This search seeks the strain along [110] under uniaxial stress for which the band gap of SiC (zinc blende) equals 1.201 eV within 0.020 eV. All runs are PBE calculations in FLEUR. The crystal structures had been relaxed beforehand with a different method, r2SCAN. Only the settings 0, +1.2, +2.4 and +3.6 % are available for calculation.

A first calculation at 0 % gives 1.356 eV. At the starting setting, which lies at one end of the range, the value came out too high. All remaining candidates lie on one side of this setting. Of these, +1.2 % was run next. Its result is 1.250 eV. A larger step in the same direction is needed. The run at +2.4 % gives 1.136 eV. The settings +1.2 % and +2.4 % are neighbours among those available. The target of 1.201 eV lies between their results. Neither result is within the tolerance. The closer one comes from +1.2 %, with 1.250 eV. A straight line between the two results reaches the target at about +1.7 %.